Searching sulfur-doped crystals that contain chlorine for one with the wanted change in volume per atom

To find which of 8 sulfur-doped crystals that contain chlorine has a change in volume per atom within 0.040 % of -1.700 %, I calculated the candidates in turn with PBE+D3(BJ), using the unnamed plane-wave code. Earlier calculations give the distance to the site's neighbours for each candidate, as follows:

| candidate | crystal structure | defect | mean distance to neighbours (Å) |
|---|---|---|---|
| CaCl2 | R-3m | S-doped, cell of 48 atoms | 2.9036 |
| VBrCl | Cm | S-doped, cell of 36 atoms | 2.3276 |
| Ir2Br3Cl3 | Pm | S-doped, cell of 32 atoms | 2.2486 |
| Cd2BrCl3 | P3m1 | S-doped, cell of 24 atoms | 2.6031 |
| ZrPCl | P3m1 | S-doped, +2.4% biaxial strain in the (0001) plane, cell of 27 atoms | 2.5884 |
| Ti2BrN2Cl | Pmm2 | S-doped, cell of 24 atoms | 2.4091 |
| HfTiCl8 | P2 | S-doped, cell of 30 atoms | 2.5201 |
| ScCl3 | R-3 | S-doped, +1.5% biaxial strain in the (0001) plane, cell of 32 atoms | 2.5548 |

For sulfur-doped crystals that contain chlorine, previous results suggest that a larger distance to the site's neighbours tends to mean a smaller change in volume per atom, and I picked candidates accordingly.

For S-doped Ti2BrN2Cl, my first calculation, I got -0.924 %.

That was too high. I tried S-doped Cd2BrCl3 next, with a distance to the site's neighbours of 2.6031 Å, which is larger, and found -1.100 %.

Too high. Next I took S-doped CaCl2, whose distance to the site's neighbours is larger (2.9036 Å), and got -1.710 %.

That makes this the crystal I was after, matching -1.700 % closely enough.